Our goal is a crystal with a density of states near the Fermi level of 0.519 states/eV per atom, within 0.030 states/eV per atom, among 14 crystals of space group R-3m. With HISS in the unnamed plane-wave code, we calculate one candidate at a time until we find one. The table below lists the mean nearest-neighbour distance of every candidate, taken from earlier calculations.

| candidate | mean nearest-neighbour distance (Å) |
|---|---|
| Nb2Fe3Mo | 2.46 |
| InAuSe2 | 2.79 |
| CoPtO2 | 1.91 |
| Lu2C | 2.42 |
| InSb | 3.02 |
| Sc3N2 | 2.20 |
| Lu3N2 | 2.34 |
| Nb2Cr3Mo | 2.60 |
| Nb2Co3Mo | 2.51 |
| Nb2V3Mo | 2.66 |
| CoNiO2 | 1.83 |
| NiAgO2 | 1.98 |
| Pd5Pt3 | 2.75 |
| Ti5Al2C3 | 2.24 |

Among crystals of space group R-3m, earlier results show that the density of states near the Fermi level is mostly higher when the mean nearest-neighbour distance is larger, which gives us a sensible order in which to test the candidates.

Our first choice is Pd5Pt3. Its density of states near the Fermi level is 1.246 states/eV per atom. Because the value is above the target, we look for a smaller mean nearest-neighbour distance and take NiAgO2 (1.98 Å). Its result is 0.269 states/eV per atom. A straight line through the last two results puts the target at a mean nearest-neighbour distance of about 2.18 Å. Of the candidates left, Sc3N2 is closest, at 2.20 Å. It gives 0.484 states/eV per atom. A straight line through the last two results puts the target at a mean nearest-neighbour distance of about 2.24 Å. Nearest remaining: Ti5Al2C3 (2.24 Å), which gives 0.213 states/eV per atom. The result for Ti5Al2C3 moved away from the target, against the rule of thumb, so the mean nearest-neighbour distance is not all that counts. We continue the search. Because the value is below the target, we look for a larger mean nearest-neighbour distance and take Nb2Cr3Mo (2.60 Å). Its result is 0.494 states/eV per atom. This matches the target of 0.519 states/eV per atom, so the search stops after five runs.